Among 14 crystals of space group P-3m1 that contain tin, the one with a mean nearest-neighbour distance of 2.43 Å, within 0.03 Å, was sought by calculating one candidate after another with PBE in CP2K.

The following table gives the known mean atomic mass of each candidate.

| candidate | mean atomic mass (u) |
|---|---|
| ZnSnPb4Te6 | 148.21 |
| Sr2MnSnO6 | 44.49 |
| Ge3SnSb4 | 102.95 |
| AgPtSn2 | 135.09 |
| CuAgSn2 | 102.21 |
| CdSnPb4Te6 | 152.13 |
| AgAuSn2 | 135.56 |
| InAuSn2 | 137.30 |
| HgSnPb4Te6 | 159.47 |
| CuAuSn2 | 124.48 |
| Si3Sn | 50.74 |
| Sn2PbSe3 | 113.59 |
| Ge3Sn | 84.15 |
| SnPb2Se3 | 128.34 |

Among crystals of space group P-3m1 that contain tin, a higher mean atomic mass has mostly gone along with a larger mean nearest-neighbour distance in earlier results, which served as a guide in this search.

The search begins with AgPtSn2, which gives a mean nearest-neighbour distance of 2.80 Å. To bring the value down, the search moves to a lower mean atomic mass and takes Ge3SnSb4 (102.95 u), which gives 2.96 Å. With Ge3SnSb4, the value moves away from the target rather than toward it, so the mean atomic mass cannot be the whole story. The search therefore continues. Being too high, the result leads to Sr2MnSnO6, a candidate with a lower mean atomic mass of 44.49 u. Its calculation gives 2.09 Å. To raise the value, the search moves to a higher mean atomic mass and takes Ge3Sn (84.15 u), which gives 2.54 Å. Being too high, the result leads to Si3Sn, a candidate with a lower mean atomic mass of 50.74 u. Its calculation gives 2.44 Å. That matches 2.43 Å within the tolerance, so this crystal is the one being looked for.